Which of 10 films with (010) faces has an electron affinity of 2.169 eV, within 0.090 eV? Calculations with PBEsol in VASP answer this, one candidate at a time. Previous calculations have already established the band gap of the candidates, and these values are listed here.

| candidate | crystal structure | film | band gap (eV) |
|---|---|---|---|
| Li2LuBiS4(010) | C2/m | 7.7 Å | 2.36 |
| ScAl2InO6(010) | P2_1/c | 5.1 Å | 2.13 |
| Li5AlO4(010) | Pmmn | 12.8 Å | 3.35 |
| Al2BAs3(010) | Imm2 | 17.1 Å | 0.42 |
| Y2AlGaN4(010) | Cm | 7.0 Å | 1.58 |
| Ta2O5(010) | Pmmn | 6.5 Å | 1.87 |
| Al2GaSb3(010) | Imm2 | 13.1 Å | 0.52 |
| NaSc2AgO4(010) | C2/m | 8.0 Å | 2.62 |
| Sc3AlN4(010) | C2/m | 7.7 Å | 0.56 |
| KCSN(010) | Pbcm | 13.1 Å | 4.07 |

Earlier results for films with (010) faces show that those with a larger band gap mostly have a smaller electron affinity. This guides the choice among the candidates.

1. For the first candidate, KCSN(010), the electron affinity is found to be 1.891 eV.
2. Being too low, this points towards a smaller band gap. The candidate Li5AlO4(010), with a band gap of 3.35 eV, gives 1.592 eV.
3. With Li5AlO4(010) the result moves away from the target rather than towards it. The band gap is thus not all that matters, though it still guides the further search. Being too low, this points towards a smaller band gap. The candidate NaSc2AgO4(010), with a band gap of 2.62 eV, gives 2.170 eV.

That agrees with 2.169 eV within the tolerance, so this crystal is the one we were looking for.